**The share of Hf replaced by Zr that gives HfSe3 (P2_1/m) a chosen lattice parameter a**

For HfSe3 (P2_1/m), the aim is to locate the share of Hf replaced by Zr at which the lattice parameter a equals 5.487 Å within 0.001 Å. The runs below were done with rVV10 in the unnamed code. Calculations for this entry are available only at 0, 25, 50, 75 and 100 %.

The first run, at 25 %, gives 5.480 Å. The value is too low so far, and with a single data point the direction is not yet known. The second run, at 75 %, comes out at 5.493 Å. A linear estimate from the last two results puts the target near 52 %, so the next run is at 50 %, the closest setting available, and gives 5.486 Å. The result lies within the allowed deviation from the target, so the search ends after three runs.